## Searching among crystals of three elements for a wanted minimum direct gap

Using LDA in SIESTA, we calculate the minimum direct gap of 15 crystals of three elements one by one until a value of 4.3 eV, within 0.2 eV, turns up.

The table below lists the formation energy for each candidate, taken from earlier calculations.

```
candidate	structure	formation energy (eV/atom)
GaCuS2	I-42d	-0.752
Cd2TeSe	Pmn2_1	-0.408
CdPbS2	Pmmn	-0.672
SnSiO4	P321	-2.206
ZnSO4	F-43m	-1.557
PtSnS4	C2/m	-0.604
TiSi3C4	P3m1	-0.177
GePbC2	P-4m2	1.103
Si2GeSn	P-4m2	0.112
Be3CdO4	Pm	-2.376
SiSn3S8	R-3m	-0.606
SrSnO3	Imma	-2.625
YTaO4	P2/c	-3.748
Be5SeS4	I-4m2	-1.092
SnPb2O3	P2_1/m	-1.400
```

Earlier results for crystals of three elements point to a trend. A higher formation energy mostly comes with a smaller minimum direct gap, so we pick candidates accordingly.

Candidate one: CdPbS2. Result: 1.4 eV.

The result is below the target, which points to a crystal with a lower formation energy. For YTaO4, with a formation energy of −3.748 eV/atom, the value obtained is 4.3 eV.

The result is close enough to 4.3 eV, so we have found the crystal we were after.